# Finding the share of Sc replaced by Al at which ScN (rock salt) reaches a target maximum zone-centre vibration frequency

The question is at what share of Sc replaced by Al the maximum zone-centre vibration frequency of ScN (rock salt) equals 733.05 cm⁻¹, give or take 6.00 cm⁻¹. Each run is an r2SCAN calculation in VASP. Only a fixed set of settings can be run here: 0, 25, 50, 75 and 100 %.

A first run at 50 % comes out at 654.24 cm⁻¹.

The value is below the target. To see which way the setting acts, we try 25 % and get 579.53 cm⁻¹.

The linear estimate from the last two runs is about 76 %. The closest available setting is 75 %, and it gives 733.13 cm⁻¹.

That is within the tolerance, so the search stops here.